This section seeks the biaxial strain in the (001) plane at which GaAlN2 (P4/mmm) attains a minimum direct gap of 2.60 eV, to within 0.04 eV, using r2SCAN as implemented in VASP 6.6.1. Structural relaxation had been performed earlier with PBEsol, and the resulting crystal structures were used as they were. Calculations are available only at -2.4, -1.2, 0, +1.2 and +2.4 %, so the answer can be given only in terms of these settings.

Starting at +2.4 %, the first run returns 2.32 eV.

With the first run at one end of the range producing a value that was too low, only settings lying on one side were left to examine. Of these, +1.2 % came next, and the result was 2.59 eV.

Since this agrees with the target of 2.60 eV within the tolerance, no further runs are needed.